The target is an electron affinity of 4.4 eV, within 0.1 eV, and the candidates are 12 films with (11-20) faces. Calculations with PBE in Quantum ESPRESSO are run for one candidate after another. The following table gives the band gap of the candidates, as obtained in earlier calculations.

\begin{tabular}{lrrr}
\hline
candidate & crystal structure & film & band gap (eV) \\
\hline
Zn3Se2S(11-20) & P3m1 & 4.0 Å & 2.54 \\
In5Sb2As2P(11-20) & R3m & 4.5 Å & 1.33 \\
SrMg2N2(11-20) & P-3m1 & 3.6 Å & 0.50 \\
Ga2SbP(11-20) & R3m & 6.2 Å & 0.19 \\
YAl2InN4(11-20) & P3m1 & 6.8 Å & 1.40 \\
GeSn(11-20) & R-3m & 4.4 Å, H-capped & 1.36 \\
Al3In2N5(11-20) & – & 8 Å, In at the surface & 0.96 \\
CsGeCl3(11-20) & R3m & 11.6 Å & 2.82 \\
Ga5As3P2(11-20) & R3m & 8.0 Å & 1.16 \\
ZnHg4Se5(11-20) & R3m & 6.5 Å & 0.81 \\
Ga2In3Sb2As3(11-20) & R3m & 6.6 Å & 0.43 \\
Li3As(11-20) & P6/mmm & 11.3 Å & 0.86 \\
\hline
\end{tabular}

Earlier results for films with (11-20) faces show that those with a larger band gap mostly have a smaller electron affinity. The next candidate is chosen with this in mind.

Starting with In5Sb2As2P(11-20), the calculated electron affinity is 3.7 eV.

Since the value is too low, a candidate with a smaller band gap is chosen next. This is SrMg2N2(11-20), whose band gap is 0.50 eV, and its result is 2.6 eV.

The calculation for SrMg2N2(11-20) did not follow the rule of thumb and moved away from the target. This means the band gap does not account for everything, and further candidates are tried. To bring the value up, the next candidate should have a smaller band gap. The choice is Ga2SbP(11-20), at 0.19 eV, which gives 4.7 eV.

The last two results, joined by a straight line, meet the target at a band gap of about 0.23 eV. Of the remaining crystals, Ga2In3Sb2As3(11-20) (0.43 eV) is closest. It gives 4.4 eV.

This value matches 4.4 eV within the tolerance, so this crystal is the one that was looked for.